Target: a density of 9.913 g/cm³ for TaV2CN2 (Amm2), within 0.020 g/cm³. Calculations with PET-OMAD-S in UPET search over biaxial strain in the (001) plane. The search is limited to runs at -2.4, -1.6, -0.8 and 0 %.

Run one: −1.6 %, with 9.800 g/cm³. So far the result is too low, and stretching a crystal usually lowers its density. The search therefore moves to −2.4 %: 9.915 g/cm³. This is within tolerance of the target, 9.913 g/cm³, and the search ends after two runs. Interpolating between runs puts exactly 9.913 g/cm³ at about −2.386 %.